Calculations at the PBE level in Quantum ESPRESSO were used to locate the biaxial strain in the (0001) plane at which LuY2ScO6 (P3m1) attains a band gap of 3.63 eV, to within 0.01 eV. Runs can be carried out only at -0.75, 0, +0.75 and +1.5 %, with no intermediate settings.

At -0.75 %, the initial run returns 3.69 eV. With the first run placed at one end of the range of settings and its result too high, all remaining candidates lie on a single side. Among them, 0 % comes next, and it gives 3.66 eV.

The linear estimate based on the last two runs is about +0.75 %, and the closest setting that can be used, +0.75 %, gives 3.63 eV. The value is within the tolerance, which ends the search.